### A computational search of films that contain magnesium for a specified surface energy

Which of 11 films that contain magnesium has a surface energy of 0.517 J/m², within 0.040 J/m²? We calculate the surface energy one candidate at a time with PET-OMat-S in UPET.

Earlier calculations give the mean nearest-neighbour distance of each candidate:

| candidate | crystal structure | film | mean nearest-neighbour distance (Å) |
|---|---|---|---|
| MgCuO3(0001) | R-3 | 4.6 Å | 1.9348 |
| Mg2PtSi(10-10) | P6_3/mmc | 7.4 Å | 2.5728 |
| MgZn2CdO4(010) | Amm2 | 12.0 Å | 1.9722 |
| MgCoO2(100) | Pmn2_1 | 8.2 Å | 1.9335 |
| Mg4ZnPd(100) | C2/m | 5.1 Å | 2.7682 |
| MgIn3(111) | Cu3Au type | 5.4 Å | 3.2455 |
| LiMgSb(110) | half-Heusler | 20.1 Å | 2.7281 |
| MgSnAs2(11-20) | R3m | 6.4 Å | 2.5851 |
| MgNi2AgGe2(100) | Pmn2_1 | 8.1 Å | 2.4668 |
| Mg4Se3S(11-20) | R3m | 8.2 Å | 2.4884 |
| MgAl2Si2(11-20) | P-3m1 | 4.1 Å | 2.5401 |

Prior data on films that contain magnesium link a larger mean nearest-neighbour distance with a lower surface energy in most cases. This relation directs the search.

Starting with LiMgSb(110), we obtain a surface energy of 0.338 J/m².

The result falls short of the target. We turn to Mg2PtSi(10-10), whose mean nearest-neighbour distance is smaller at 2.5728 Å, and obtain 1.323 J/m².

The result exceeds the target. We turn to MgSnAs2(11-20), whose mean nearest-neighbour distance is larger at 2.5851 Å, and obtain 0.504 J/m².

This is the crystal sought, and the search ends after three runs.